The aim here is to find the biaxial strain in the (100) plane at which Al4SbAs3 (Pmm2) attains a volume per atom of 24.924 Å³, to within 0.060 Å³. The volume per atom is computed with PBE in GPAW 26.7.0. No settings other than -2.4, -1.6, -0.8 and 0 % were considered in the runs.

The first run, at -1.6 %, gives 24.539 Å³. The current value is too low, and the physics offers a clear guide here: stretching a crystal usually gives it more volume. Following this, the search turns to 0 %, where the value is 25.090 Å³. A linear estimate from the last two results places the target near -0.48 %. We therefore run at -0.8 %, the closest available setting, and obtain 24.810 Å³. It is not possible to reach 24.924 Å³ within the tolerance with the available settings. The two neighbouring settings -0.8 % and 0 % give results on either side of it, the closer being -0.8 % at 24.810 Å³. Taking a straight line between them, the target would correspond to about -0.47 %.